To find a formation energy of -1.741 eV/atom, within 0.080 eV/atom, among 11 crystals that contain germanium, I ran WC calculations in SIESTA for one candidate after another.

Listed here is the volume per atom of each candidate, as obtained in earlier calculations.

```
candidate   structure  volume per atom (Å³)
SiGeSn2O8        Pmmm                  10.8
Sc4GeSnTe8       C222                  29.3
GaGeBiSe4       I-4m2                  24.8
GaGeBiTe4       I-4m2                  30.1
Si9Ge             R3m                  20.6
ScVGe2         Pmn2_1                  16.4
Ti3AlGe         Pm-3m                  20.0
Ti2GeSnO8        Cmm2                  10.8
SiGe3O8          C2/m                   9.2
Nb4GeC3         P-43m                  16.2
Pt2SiGe        P2_1/c                  15.8
```

For crystals that contain germanium, previous results indicate that the volume per atom and the formation energy tend to rise together: where the volume per atom is larger, the formation energy is mostly higher as well. This informs the order of candidates.

The first candidate is ScVGe2, with a calculated formation energy of -0.500 eV/atom.

The value is too high. Moving to a smaller volume per atom, the next candidate was SiGeSn2O8, with 10.8 Å³, and it gave -1.705 eV/atom.

With this result, the crystal sought has been found, after two runs.